Among 9 crystals of space group P-3m1 that contain scandium, one is sought whose bulk modulus equals 52 GPa within 4 GPa. The candidates are calculated one after the other with PBEsol in VASP 6.6.1.

The values of formation energy from earlier calculations are collected in the following table.

```
candidate,formation energy (eV/atom)
Y3Sc2InN6,-1.5803
Sc3C2Cl,-1.0565
Sc3C2Br,-0.9652
ScAl2InO6,-2.8780
YSc2N3,-1.9773
ScInAg2O4,-1.7245
Sc3C2I,-0.7878
ScInCu2O4,-1.8096
LuMg3Sc2,-0.0238
```

The choice is guided by earlier results for crystals of space group P-3m1 that contain scandium: where the formation energy is higher, the bulk modulus mostly takes a smaller value.

1. The first crystal calculated is Sc3C2I, with a result of 102 GPa.
2. Since the value is too high, a candidate with a higher formation energy is chosen, namely LuMg3Sc2 (-0.0238 eV/atom). The calculation gives 50 GPa.

The result matches the target of 52 GPa within the tolerance, so this crystal is the one looked for, found after two runs.